### Finding the biaxial strain in the (001) plane for a set Fermi velocity in InPd (CsCl type)

Here, PBE calculations in Quantum ESPRESSO locate the biaxial strain in the (001) plane that gives InPd (CsCl type) a Fermi velocity of 9.033 ×10⁵ m/s to within 0.020 ×10⁵ m/s. Runs are possible at 0, +1, +2 and +3 % only.

The initial setting is 0 %, and the result is 9.362 ×10⁵ m/s. The first result, from a setting at the end of the range, lies above the target. The remaining settings all lie on one side, and the search picks +1 % from them. This run returns 9.274 ×10⁵ m/s. The last two runs, joined by a straight line, point to about +3.7 %. The search takes +3 %, the nearest available, and obtains 9.024 ×10⁵ m/s. This meets the target of 9.033 ×10⁵ m/s within the tolerance, so no further run follows.